Search for the pressure that gives MgGeO3 (R-3) a target minimum direct gap

At which pressure does MgGeO3 (R-3) have a minimum direct gap of 4.438 eV? A deviation of up to 0.030 eV is accepted. The search uses BLYP calculations run in SIESTA. Before these calculations, all structures were relaxed with PBEsol. Runs are possible only at the following settings: 0, 4, 8 and 12 GPa.

The first setting is 4 GPa. It yields 4.249 eV. This value is too low. One run does not show which way to go. A second run is therefore made at 0 GPa. It gives 4.058 eV. The last two results define a straight line. It meets the target near 8.0 GPa. The next run is at 8 GPa, the nearest available setting, and gives 4.426 eV. The target of 4.438 eV is met within the tolerance. The search stops here.